Finding a target defect formation energy among point defects in crystals that contain nitrogen

To find, among 11 point defects in crystals that contain nitrogen, the one with a defect formation energy of 11.77 eV, within 0.40 eV, I calculated the candidates one by one using r2SCAN in VASP 6.6.1.

The table below lists the outward shift of the neighbours of each candidate, taken from earlier calculations.

\begin{tabular}{lrrr}
\hline
candidate & crystal structure & defect & mean outward shift of neighbours (Å) \\
\hline
WN & WC type & W vacancy, cell of 35 atoms & 0.051 \\
YSc3Al2N6 & P3m1 & Sc vacancy (site 2 of 3), cell of 47 atoms & 0.101 \\
YSc4GaN6 & P2/m & N vacancy (site 3 of 4), cell of 23 atoms & 0.073 \\
Hf2CN & P4/mmm & Hf vacancy (next to 2 C and 4 N), cell of 31 atoms & 0.111 \\
ZrHfTiN3 & P3m1 & Zr-on-Ti antisite, cell of 24 atoms & 0.050 \\
YIn3N4 & Pm-3m & N vacancy (next to 6 In), cell of 31 atoms & 0.037 \\
ScZr2InN4 & R3m & Zr vacancy (site 2 of 2), cell of 31 atoms & 0.116 \\
Ti4MoN5 & C2/m & Ti vacancy (site 1 of 2), cell of 29 atoms & 0.076 \\
Si3Ge3N8 & P-6 & Si vacancy, cell of 27 atoms & 0.132 \\
Sc3AlN4 & R-3m & N vacancy (next to 6 Sc), cell of 31 atoms & 0.057 \\
La3InN & Pm-3m & N vacancy, cell of 39 atoms & 0.121 \\
\hline
\end{tabular}

In earlier results for point defects in crystals that contain nitrogen, the ones with a larger outward shift of the neighbours mostly have a higher defect formation energy too, so I picked candidates with that in mind. For the Hf vacancy in Hf2CN, the first one I calculated, the result was 4.11 eV. The value fell short, so I went on to the Si vacancy in Si3Ge3N8, whose outward shift of the neighbours of 0.132 Å is larger. It came out at 11.99 eV. That makes this crystal the one being looked for, and the search stops here.